# Finding the strain along [001] under uniaxial stress at which Zn5Te3Se2 (I-4m2) reaches a target mean nearest-neighbour distance

In this protocol the strain along [001] under uniaxial stress is varied until the mean nearest-neighbour distance of Zn5Te3Se2 (I-4m2), calculated with PET-OMat-S+D3(BJ) in UPET, matches 2.5384 Å within 0.0006 Å. Within the present set of calculations, the setting can take only the values -3, -1.5, 0, +1.5 and +3 %, and values in between are not accessible.

Starting at 0 %, we obtain 2.5401 Å. As the current result is too high and stretching a crystal usually moves its atoms apart, the search continues on the side this indicates, with -3 %. That run gives 2.5352 Å.

A linear estimate based on the two latest runs puts the target near -1.0 %. Running at -1.5 %, the nearest available setting, we obtain 2.5373 Å. No setting reaches the target of 2.5384 Å within the tolerance. The results for the neighbouring settings -1.5 % and 0 % lie on either side of it, and -1.5 %, with 2.5373 Å, is the closer one. A straight line through both results crosses the target at approximately -0.9 %.

For reference, all runs are summarized below in the order in which they were made.

| strain (%) | mean nearest-neighbour distance (Å) |
|---|---|
| 0 | 2.5401 |
| -3 | 2.5352 |
| -1.5 | 2.5373 |